The aim of this part of the work was to locate the strain along [100] under uniaxial stress for which the mean nearest-neighbour distance of Li4PbSe2I2 (P4/mmm) equals 2.7031 Å within a tolerance of 0.0005 Å. The calculations were carried out with PBE in Quantum ESPRESSO. Since runs are possible only at 0, +1.2, +2.4 and +3.6 %, the answer is restricted to these values.

An initial calculation at 0 % yields 2.6999 Å.

It is known that stretching a crystal usually moves its atoms apart. As the current result was too low, this pointed to +2.4 % as the next setting, and the run there gave 2.7060 Å.

Drawing a straight line through the last two points suggests that the target is reached at roughly +1.3 %. At the nearest available setting, +1.2 %, the calculation yields 2.7028 Å.

This value lies within the tolerance, so the search was complete after three runs.